## Search over biaxial strain in the (001) plane for a specified density of ZrWMo (Imma)

The task is to find the biaxial strain in the (001) plane at which the density of ZrWMo (Imma) reaches 11.387 g/cm³, to within 0.008 g/cm³. Calculations with PBEsol in Quantum ESPRESSO 7.5 are used to answer it. The settings that can be calculated are -0.5, 0, +0.5 and +1 %. Values in between cannot be run.

The first run, at 0 %, gives 11.442 g/cm³. It is known that stretching a crystal usually lowers its density. As the present value is too high, the next run uses +1 %, which returns 11.343 g/cm³. A straight line through the last two runs suggests +0.56 %. The nearest setting that can be used is +0.5 %, giving 11.392 g/cm³. The value falls within tolerance, which concludes the search after three runs.